# Biaxial strain in the (111) plane as a handle on the maximum zone-centre phonon frequency without LO shift of SiO2 (Fd-3m)

I looked for the biaxial strain in the (111) plane that brings the maximum zone-centre phonon frequency without LO shift of SiO2 (Fd-3m) to 1212 cm⁻¹, within 2 cm⁻¹, using PET-OMAD-S+D3(BJ) in UPET. Only -1, -0.5, 0, +0.5 and +1 % are available as settings for the runs, so intermediate values can't be checked directly.

I started at 0 % and got 1188 cm⁻¹. That's too low, and from one run there's no telling which way to go, so the second run is at +0.5 %. It gives 1178 cm⁻¹. The linear estimate from the last two runs is about −1.20 %. I used the nearest available setting, −1 %, and got 1213 cm⁻¹. That sits within the tolerance of the target, so no further runs are needed. Total: three runs.

All of the runs mentioned so far are collected here, oldest first:

| strain (%) | max. phonon at Γ, no LO shift (cm⁻¹) |
|---|---|
| 0 | 1188 |
| 0.5 | 1178 |
| −1 | 1213 |